Picking from crystals of space group R-3m by shear modulus

The aim is a crystal with a shear modulus of 41 GPa, within 5 GPa, chosen from 9 crystals of space group R-3m. Candidates are calculated one by one with PET-OMat-S in UPET. The table below lists the mean nearest-neighbour distance of every candidate, taken from earlier calculations.

```
candidate  mean nearest-neighbour distance (Å)
ZrTaGe2                                 2.6627
Sc4InN5                                 2.2680
Cu2PI                                   2.5317
TaNbCo4                                 2.5102
AuAsO2                                  2.0965
Ni2PtSi4                                2.3668
LiVSe2                                  2.6179
HfW4C5                                  2.1898
TaNb4C5                                 2.2407
```

Earlier results tell me that, for crystals of space group R-3m, the shear modulus mostly goes down when the mean nearest-neighbour distance goes up. This guides which candidate I try next.

1. Starting with TaNb4C5, I get 159 GPa.
2. Too high, then. I move to ZrTaGe2, whose mean nearest-neighbour distance is larger at 2.6627 Å, and get 43 GPa.

That meets the target 41 GPa within the tolerance, so the search ends with this crystal.